Target: a substitution energy of 0.9 eV, within 0.1 eV. Candidates: 15 carbon-doped crystals. Method: PBE in VASP, one crystal per run. For each candidate we already have the change in volume per atom from previous calculations, as listed here:

| candidate | crystal structure | defect | change in volume (%) |
|---|---|---|---|
| Si3N4 | P6_3/m | C-doped, cell of 42 atoms | 0.956 |
| YScAl4N6 | Cm | C-doped, cell of 36 atoms | 0.871 |
| V3Sb3N8 | R3 | C-doped, cell of 28 atoms | 0.914 |
| Ti2N | I4_1/amd | C-doped, cell of 30 atoms | 0.594 |
| Zr2AlN | P6_3/mmc | C-doped, cell of 32 atoms | 0.596 |
| Al3GaSb2P2 | P-4m2 | C-doped, cell of 32 atoms | -3.511 |
| AlN | wurtzite | C-doped, cell of 36 atoms | 0.989 |
| ZnSiN2 | R3m | C-doped, cell of 28 atoms | 0.460 |
| HfN | rock salt | C-doped, cell of 32 atoms | 0.479 |
| BaSi6N8 | Imm2 | C-doped, cell of 30 atoms | 0.917 |
| Mg2SiGeN4 | Pc | C-doped, cell of 32 atoms | 1.177 |
| Sc5InN6 | Cmmm | C-doped, cell of 24 atoms | 0.881 |
| AlGa2N3 | P3m1 | C-doped, cell of 24 atoms | 1.336 |
| ZrNbN2 | P-3m1 | C-doped, cell of 32 atoms | 0.238 |
| YAl3N4 | P3m1 | C-doped, cell of 32 atoms | 1.147 |

We rely on a trend seen earlier for carbon-doped crystals: where the change in volume per atom is larger, the substitution energy is mostly higher as well. This helps decide which candidate comes next. Run 1: C-doped Mg2SiGeN4, giving 3.8 eV. Too high. We move to a crystal with a smaller change in volume per atom, namely C-doped ZrNbN2 (0.238 %), which gives 0.9 eV. That meets the requirement, and this crystal is the one the search was after. The search took two runs.